### Screening crystals of space group P2 for a target density

Which of 10 crystals of space group P2 has a density of 2.8 g/cm³, within 0.2 g/cm³? The density is calculated for one candidate at a time with LDA in VASP.

For all candidates, the mean atomic mass is available in advance, as follows.

```
candidate  mean atomic mass (u)
YScTa2O8                     52
GaSiGeO6                     30
SiGe2Sn                      73
GaSiGe2                      61
LuYTa2O8                     63
NbVIn2O8                     42
Hf2Ti2CN                     80
NbIn2SbO8                    48
FeSiGeO6                     28
CdCuW2O8                     56
```

The selection is guided by a trend seen in earlier results for crystals of space group P2: those with a higher mean atomic mass tend to have a higher density.

1. The first candidate is LuYTa2O8, with a density of 9.1 g/cm³.
2. The last value being too high, FeSiGeO6 follows, with a lower mean atomic mass of 28 u. It returns 2.9 g/cm³.

With this result inside the tolerance, the crystal is identified and the search stops.